# A crystal with a prescribed minimum direct gap from among films that contain selenium

Which of 12 films that contain selenium reaches a minimum direct gap of 1.5 eV, within 0.1 eV? To answer this, I computed the minimum direct gap of one candidate at a time with PBE in GPAW 26.7.0.

Table 1 lists the mean nearest-neighbour distance of each candidate, taken from earlier calculations.

```
candidate	crystal structure	film	mean nearest-neighbour distance (Å)
Zn2CdSeS2(100)	Imm2	4.0 Å	2.3231
ZnCd2TeSe2(11-20)	P3m1	4.4 Å	2.5383
Hg2SeS(11-20)	P3m1	4.3 Å	2.5142
Cd2TeSe(10-10)	–	8 Å, Te at the surface	2.6905
Sn2Sb2Se5(010)	Cm	11.8 Å	2.6682
ZnCdSe2(11-20)	P3m1	8.4 Å	2.4862
ZnSe(10-10)	wurtzite	3.5 Å	2.4021
Sc2GeTe2Se2(100)	Imm2	8.6 Å	2.6782
Sn3TeSe2(100)	Immm	8.7 Å	2.8412
Zn2SeS(11-20)	P3m1	9.9 Å	2.3469
Li4SeS(11-20)	R-3m	4.2 Å	2.4060
Hg2TeSe(11-20)	P3m1	4.6 Å	2.6541
```

I chose candidates using a trend seen in earlier results for films that contain selenium: those with a larger mean nearest-neighbour distance mostly have a smaller minimum direct gap.

1. My first calculation was for Zn2CdSeS2(100), giving 2.3 eV.
2. That is too high. Moving to a larger mean nearest-neighbour distance, I calculated ZnCdSe2(11-20), whose mean nearest-neighbour distance is 2.4862 Å, and found 1.7 eV.
3. Drawing a straight line through the two most recent points, I expect the target at a mean nearest-neighbour distance of roughly 2.5406 Å. I therefore calculated ZnCd2TeSe2(11-20), whose mean nearest-neighbour distance of 2.5383 Å is the closest left, and obtained 2.0 eV.
4. The calculation for ZnCd2TeSe2(11-20) departs from the rule of thumb, moving away from the target. Other factors besides the mean nearest-neighbour distance evidently play a role. I proceeded with the search. With the result too high, I selected Hg2TeSe(11-20), which has a larger mean nearest-neighbour distance of 2.6541 Å. It yielded 1.5 eV.

This matches the target of 1.5 eV within the tolerance, so the search ended here after four runs.